This search went through 14 films with (110) faces to find one with a surface energy of 1.1 J/m², within 0.1 J/m², with the surface energy obtained for each candidate in turn from PBEsol calculations in GPAW.

We started from the mean nearest-neighbour distance of the candidates, which earlier calculations had already provided, as given below.

| candidate | crystal structure | film | mean nearest-neighbour distance (Å) |
|---|---|---|---|
| GeSnTe2(110) | P4/mmm | 9.2 Å | 2.9344 |
| IrRu(110) | P4/mmm | 11.4 Å | 2.6079 |
| ScS(110) | rock salt | 7.3 Å | 2.5065 |
| TiFeSb(110) | half-Heusler | 4.2 Å | 2.2002 |
| TiAl(110) | Pmmm | 9.5 Å | 2.7330 |
| MnNi(110) | CsCl type | 4.1 Å | 2.4112 |
| LiAl(110) | Fd-3m | 4.5 Å | 2.6853 |
| NaBr(110) | rock salt | 8.4 Å | 2.8596 |
| AuPt(110) | P4/mmm | 9.9 Å | 2.7842 |
| Mn2AuIr(110) | P4/mmm | 5.9 Å | 2.6316 |
| In2IBr(110) | Amm2 | 9.8 Å | 3.0360 |
| Cs2RbI3(110) | I4/mmm | 3.8 Å | 3.7163 |
| TaBiO4(110) | I4_1/amd | 7.9 Å | 1.9327 |
| NaI(110) | rock salt | 9.0 Å | 3.0869 |

Earlier results for films with (110) faces showed that those with a larger mean nearest-neighbour distance mostly had a lower surface energy, and this guided the choice of candidates.

First, TiFeSb(110) was calculated, giving a surface energy of 1.6 J/m².

That was too high, so a crystal with a larger mean nearest-neighbour distance came next: ScS(110), whose mean nearest-neighbour distance was 2.5065 Å. It gave 1.1 J/m².

That result matched 1.1 J/m² within the tolerance, so the search stopped after two runs.